Search among germanium-doped crystals that contain antimony for a target substitution energy

The aim was to find which of 15 germanium-doped crystals that contain antimony had a substitution energy of 0.563 eV, within 0.050 eV. The substitution energy was calculated for one candidate at a time with r2SCAN in the unnamed code.

The table below records the change in volume per atom of each candidate, taken from earlier calculations.

| candidate | crystal structure | defect | change in volume (%) |
|---|---|---|---|
| In4CdSb4S | R3m | Ge-doped, cell of 30 atoms | -1.398 |
| Mg2InSbN4 | Pmn2_1 | Ge-doped, cell of 32 atoms | -1.469 |
| Al4SbP3 | R3m | Ge-doped, cell of 32 atoms | 0.256 |
| La5Sb3 | P6_3/mcm | Ge-doped, cell of 32 atoms | -0.625 |
| Cu2Sb | P4/nmm | Ge-doped, cell of 24 atoms | -1.896 |
| GaInSbAs | R3m | Ge-doped, cell of 28 atoms | -1.993 |
| AlGaInBSb4 | Cm | Ge-doped, cell of 32 atoms | 0.503 |
| SrZn2Sb2 | P-3m1 | Ge-doped, cell of 30 atoms | -1.623 |
| Al2InSb3 | Cm | Ge-doped, cell of 24 atoms | 0.712 |
| Ti2SbP | P6_3/mmc | Ge-doped, cell of 32 atoms | -1.093 |
| Nb3Sb | Pm-3n | Ge-doped, cell of 32 atoms | -0.870 |
| Ti2CuSb3 | P-4m2 | Ge-doped, cell of 24 atoms | -0.860 |
| AlGa2In2Sb5 | R3m | Ge-doped, cell of 40 atoms | 0.551 |
| Ga4SbAsP2 | Amm2 | Ge-doped, cell of 32 atoms | -0.035 |
| Sr2ZnSb2 | Ibam | Ge-doped, cell of 30 atoms | -1.119 |

Among germanium-doped crystals that contain antimony, a larger change in volume per atom had mostly gone with a higher substitution energy in earlier results. The search used this as a guide, within germanium-doped crystals that contain antimony only.

First, Ge-doped Ga4SbAsP2 was calculated. Its substitution energy came out as 1.117 eV.

Too high. A smaller change in volume per atom was sought, and Ge-doped Ti2SbP, at -1.093 %, gave 0.478 eV.

Linear estimate of the change in volume per atom at the target: about -0.952 %. Nearest remaining candidate: Ge-doped Nb3Sb (-0.870 %). Result: 0.188 eV.

Ge-doped Nb3Sb did not follow the rule of thumb: its result moved away from the target. Factors besides the change in volume per atom played a part, and further candidates were calculated. Since the value fell short of the target, Ge-doped La5Sb3 was chosen for its larger change in volume per atom of -0.625 %. Its result was 1.075 eV.

A linear estimate from the last two results placed the target near a change in volume per atom of -0.766 %. The closest candidate left was Ge-doped Ti2CuSb3, at -0.860 %, which gave 0.552 eV.

This was the crystal sought, and the search for 0.563 eV ended after five runs.